Locating the share of Se replaced by S that yields a desired lattice parameter c for InSe (C2/m)

Using VASP 6.6.1 with rev-vdW-DF2, we search for the share of Se replaced by S that brings the lattice parameter c of InSe (C2/m) to 6.2234 Å within 0.0060 Å. Only the settings 0, 25, 50, 75 and 100 % are admissible for the calculations.

Starting from 75 %, the calculation gives 6.1979 Å.

Too low, but a single point leaves the direction open, so a second run follows at 50 %. It yields 6.2243 Å.

The search is complete after two runs, since this value matches the target within the tolerance.

Between the runs, the exact value of 6.2234 Å corresponds to about 50.9 %.